### Finding the pressure that gives Sr2TiSnO6 (Pmm2) a chosen minimum direct gap

We want the pressure that brings the minimum direct gap of Sr2TiSnO6 (Pmm2) to 2.521 eV, to within 0.010 eV. Calculations with LDA in VASP are used to find it. We did not relax the structures with the same method: that step was done with PBEsol. The available settings are 0, 2.5, 5 and 7.5 GPa. Calculations at any other setting cannot be requested.

A first run at 0 GPa yields 2.805 eV. With the first result too high and the first setting already at the edge of the range, there is only one direction left to search. Running 2.5 GPa next gives 2.699 eV. Drawing a straight line through the last two results, we expect the target near 6.7 GPa. We run the closest available setting, 7.5 GPa, and get 2.526 eV. With that, the target is reached within the tolerance and the workflow stops.